The biaxial strain in the (001) plane at which the density of Cd2PbF6 (I4/mmm) comes to 6.72 g/cm³, within 0.02 g/cm³, is sought. Calculations were performed with PBEsol in CP2K. No settings other than -1.5, 0, +1.5 and +3 % were considered in the calculations.

The search is started at 0 %, where 6.91 g/cm³ is obtained. The next run used +3 %, which gave 6.67 g/cm³. This setting was chosen on the side indicated by physics, since stretching a crystal usually lowers its density and the preceding value was too high. The results at 0 % and +3 % bracket the target. A run at +1.5 %, in between, gives 6.79 g/cm³. Although 6.72 g/cm³ is bracketed by the results for +1.5 % and +3 %, which are neighbouring settings, neither result is close enough to it. No finer setting is available. The best result is 6.67 g/cm³, for +3 %, and linear interpolation puts the target at about +2.4 %.